Finding the biaxial strain in its plane that gives Bi3SbTe6 (single layer) a chosen ionisation energy

Runs in VASP with MS2 are used to find the biaxial strain in its plane at which the ionisation energy of Bi3SbTe6 (single layer) comes to 5.40 eV, to within 0.01 eV. Runs are possible only at 0, +0.8, +1.6 and +3.2 %.

A first run is made at 0 %. It gives 5.30 eV. +0.8 % comes next and gives 5.35 eV. The opening run, made at the end of the range, came out too low, which left only one direction to search.

Drawing a straight line through the last two results puts the target near +1.60 %. At +1.6 %, the nearest available, the value is 5.39 eV. That is within the tolerance, so the search ends here.